We search 9 films that contain tellurium for an electron affinity of 3.826 eV, allowing a deviation of 0.060 eV. The calculations, one candidate at a time, use PBE+D3(BJ) in CP2K. The crystal structures used here had been relaxed beforehand with PBE. The table below lists the band gap of every candidate, taken from earlier calculations.

| candidate | crystal structure | film | band gap (eV) |
|---|---|---|---|
| Zn5TeSe2S2(100) | I-4m2 | 8.1 Å | 1.5 |
| CsLiTeO4(100) | I-4 | 9.1 Å | 2.7 |
| ZnCdTeSe(11-20) | P3m1 | 4.3 Å | 2.5 |
| CdHg4TeSe4(010) | Imm2 | 9.0 Å | 0.6 |
| AuSbTe2(11-20) | R3m | 4.1 Å | 0.1 |
| Na2Ag2TeO(100) | Cmm2 | 16.3 Å | 1.6 |
| HgZnTe2(11-20) | R3m | 9.1 Å | 1.0 |
| In2TeC(11-20) | R3m | 4.0 Å | 1.1 |
| Cs2TeC2SN2(100) | – | 8 Å, Te at the surface | 3.6 |

We can guide the search with a trend seen in earlier results for films that contain tellurium: where the band gap is larger, the electron affinity is mostly smaller.

As a first candidate we take In2TeC(11-20), which gives 3.965 eV. Because the value is above the target, we look for a larger band gap and take Zn5TeSe2S2(100) (1.5 eV). Its result is 3.789 eV. This crystal is therefore the one we were looking for, and the search ends here.